A crystal with a set mean nearest-neighbour distance among crystals that contain cobalt

Search over 13 crystals that contain cobalt. Target mean nearest-neighbour distance: 1.981 Å within 0.030 Å. Each candidate is a separate WC calculation in GPAW.

Each candidate's mean atomic mass is known in advance:

```
candidate	structure	mean atomic mass (u)
LuGa5Co	P4/mmm	83.2
CoW	CsCl type	121.4
LiCoO2	R-3m	24.5
ZrCo6Si2Ge4	P-6m2	60.9
TaCo	CsCl type	119.9
CoPt	CsCl type	127.0
ZrCo2	cubic Laves	69.7
ZrCo6Si6	P6/mmm	47.2
ZrCo6Si5Ge	P6mm	50.6
CoH	rock salt	30.0
CoAgO2	R-3m	49.7
TaCo2Ru	P4/mmm	100.0
NbCo2Pt	P4/mmm	101.5
```

Among crystals that contain cobalt, a higher mean atomic mass mostly goes with a larger mean nearest-neighbour distance. This is known from earlier results. The search uses it to pick candidates.

1. The first candidate is TaCo2Ru. Its mean nearest-neighbour distance comes out as 2.613 Å.
2. The value is too high, so the search moves to a lower mean atomic mass. LiCoO2 has 24.5 u, and its result is 1.963 Å.

This is the crystal that was looked for. The search ends here.